### Finding the biaxial strain in the (0001) plane that gives ZnCdO2 (P3m1) the density we want

We now use VASP 6.6.1 and PBEsol to find out at what biaxial strain in the (0001) plane the density of ZnCdO2 (P3m1) comes to 6.34 g/cm³, allowing a tolerance of 0.01 g/cm³. We are limited to a fixed set of settings here, namely -1.5, -0.75, 0, +0.75 and +1.5 %, so no other values can be chosen.

At 0 %, the first run comes out at 6.25 g/cm³.

With the value currently too low, we can use the fact that stretching a crystal usually lowers its density. This points us to -1.5 %, which gives 6.34 g/cm³.

That is close enough. The answer is -1.5 %, giving 6.34 g/cm³, found in two runs.